Problem: determine the pressure that gives As2Se3 (C2/m) a volume per atom of 21.878 Å³ ± 0.100 Å³. Method: HSE06+D3, as run in VASP. Calculations are available only at the following settings: 0, 1.5, 3 and 4.5 GPa.

We begin at 4.5 GPa, which yields 21.170 Å³.

The current value is too low, and pressure lowers the volume per atom. Accordingly, 1.5 GPa is chosen next. It gives 22.694 Å³.

The last two results, joined by a straight line, meet the target at about 3.1 GPa. At 3 GPa, the available setting closest to this, the result is 21.823 Å³.

Since this value is within the tolerance, no further run is needed. In total, the search took three runs.

In order of execution, the runs described above are as follows.

| pressure (GPa) | volume per atom (Å³) |
|---|---|
| 4.5 | 21.170 |
| 1.5 | 22.694 |
| 3 | 21.823 |